The aim is to find the strain along a shortest lattice vector under uniaxial stress at which the band gap of GaIn2Se3 (single layer) comes to 1.698 eV, within 0.007 eV. Calculations with WC in GPAW are used for this. The structures used were those relaxed previously with PBEsol, a separate method. Runs can be carried out at the following settings only: -1, -0.5, 0, +0.5 and +1 %.

Starting at 0 %, the result is 1.631 eV. Since the result lies below the target and the direction is not yet known, a second run is made at -0.5 %, giving 1.667 eV. By a linear estimate from the last two runs, the target lies near -0.93 %. The closest available setting, -1 %, gives 1.702 eV. Since this is within the tolerance, the search is closed, having taken three runs in total.